TiMoGe2 (P-6m2): setting the Fermi velocity by biaxial strain in the (0001) plane

Our goal here: a Fermi velocity of 3.210 ×10⁵ m/s for TiMoGe2 (P-6m2), within 0.010 ×10⁵ m/s, by choosing the right biaxial strain in the (0001) plane. All runs are done with optB88-vdW in CP2K 2026.2. The settings we are able to run are 0, +0.8, +1.6 and +2.4 %, and no others.

We start at 0 % and get 3.422 ×10⁵ m/s. The first run, at the outermost setting, gave a value that is too high. With that, the search can only move in one direction. Next comes +1.6 %, with a result of 3.259 ×10⁵ m/s.

From the last two runs, a linear estimate puts the target at roughly +2.08 %. We run at +2.4 %, as close as we can get, and obtain 3.209 ×10⁵ m/s. That is close enough to 3.210 ×10⁵ m/s, and the search ends after three runs.